The lattice parameter c of Sr2TiSnO6 (P4/mmm) was calculated with the chgnet package at the CHGNet 0.3.0+D3(BJ) level for several values of the pressure, until a value of 4.0157 Å was reached within 0.0080 Å. Only the settings 0, 4, 8 and 16 GPa could be sampled in the calculations.

At 0 GPa, a value of 4.0297 Å was obtained.

The value obtained so far was too high. Since pressure usually shortens the lattice parameters, the search moved to 8 GPa, which gave 3.9606 Å.

The runs at 0 GPa and 8 GPa lie on either side of the target. An intermediate setting, 4 GPa, was therefore used, and 3.9919 Å was obtained.

Although the target of 4.0157 Å is bracketed by the results for the neighbouring settings 0 GPa and 4 GPa, both deviate from it by more than the tolerance. The best agreement is found for 0 GPa, with 4.0297 Å. By linear interpolation, the target would be reached at roughly 1.5 GPa.